To determine at which thickness of a film with (100) faces the band gap of ScInO3 (C2/m) comes to 1.874 eV (within 0.007 eV), we performed a series of PBEsol calculations with GPAW with local orbitals. Runs can be carried out only at 5.7, 11.5, 17.2 and 23 Å, with no intermediate settings.

A first calculation at 23 Å gives a value of 2.026 eV.

With the first run placed at one end of the range of settings and its result too high, all remaining candidates lie on a single side. Among them, 17.2 Å comes next, and it gives 2.017 eV.

Moving in the same direction to 11.5 Å, since the last step had not gone far enough, we find 1.975 eV.

This moves toward the target without reaching it, and the next run, further on at 5.7 Å, yields 1.878 eV.

This agrees with the target of 1.874 eV within the tolerance, and the search therefore ends here.

A full record of these runs, arranged in the order in which they were performed, is given in the table that follows.

```
thickness (Å)  band gap (eV)
23                     2.026
17.2                   2.017
11.5                   1.975
5.7                    1.878
```